## Biaxial strain in the (001) plane and the volume per atom of ZnTe (zinc blende)

The aim is to find the biaxial strain in the (001) plane at which the volume per atom of ZnTe (zinc blende) reaches 29.74 Å³, within 0.03 Å³. Calculations with PET-OMat-S in UPET 0.3.1 are used to answer this. Runs can be carried out at 0, +0.8, +1.6 and +2.4 %, and at no other settings.

Starting at 0 %, the calculation returns 29.54 Å³.

It is known that stretching a crystal usually gives it more volume. With the current value too low, the search therefore continues at +1.6 %, where the result is 29.92 Å³.

The last two runs, joined by a straight line, point to roughly +0.84 %. Since +0.8 % is the nearest setting available, it is calculated next and gives 29.73 Å³.

The result is close enough to the target value of 29.74 Å³, so the search ends after three runs.